The aim is to find the biaxial strain in the (010) plane that brings the density of Ga3As2P (Cc) to 4.798 g/cm³, within a tolerance of 0.010 g/cm³. The calculations are carried out with r2SCAN in VASP 6.6.1. No settings other than 0, +0.75, +1.5 and +2.25 % could be computed in this series.

At 0 %, the result was 4.939 g/cm³.
Since the value so far is too high and stretching a crystal usually lowers its density, the search continued with +1.5 %. This run gave 4.829 g/cm³.
According to a linear estimate based on the last two runs, the target lies at about +1.92 %. The nearest possible setting is +2.25 %, and it gave 4.773 g/cm³.
The target of 4.798 g/cm³ is bracketed by the results for +1.5 % and +2.25 %, which are neighbours among the available settings. Both miss the tolerance, so no setting is accepted. The result for +2.25 % is the closest, at 4.773 g/cm³. By linear interpolation the target would be reached at about +1.92 %.